Calculations with PET-OMAD-S in UPET are run on 13 films with (11-20) faces in turn. The aim is a surface energy of 2.5 J/m². The tolerance is 0.1 J/m². Earlier calculations give the mean nearest-neighbour distance for every candidate. They are listed below.

```
candidate          crystal structure    film  mean nearest-neighbour distance (Å)
Ga2SbAs(11-20)                   R3m   4.2 Å                               2.4642
MgZn2CdS4(11-20)                P3m1   3.9 Å                               2.2867
Ga2CuSiN4(11-20)               P-6m2   6.4 Å                               1.8302
SnPbSeS(11-20)                   R3m  12.8 Å                               2.7154
AgInTe2(11-20)                   R3m   9.2 Å                               2.7371
ZrHfN2(11-20)                  P-6m2   6.3 Å                               2.1175
GeSn2Te2Se(11-20)               P3m1   8.5 Å                               2.7787
InAuSe2(11-20)                   R3m   6.5 Å                               2.5082
BN(11-20)                   wurtzite   5.1 Å                               1.4633
Hg2AsI(11-20)                    R3m   4.4 Å                               2.5945
In2CS(11-20)                     R3m   3.8 Å                               2.1990
KBiS2(11-20)                    R-3m   8.3 Å                               2.7142
ZnGeAsP(11-20)                   R3m   5.9 Å                               2.3134
```

The choice of candidates is guided by earlier results for films with (11-20) faces. In these, the surface energy is mostly lower when the mean nearest-neighbour distance is larger.

The search starts with MgZn2CdS4(11-20). The result is 0.4 J/m². The value is too low. BN(11-20) is calculated next, because its mean nearest-neighbour distance of 1.4633 Å is smaller. The result is 2.4 J/m². This crystal meets the tolerance. The search among candidates is complete.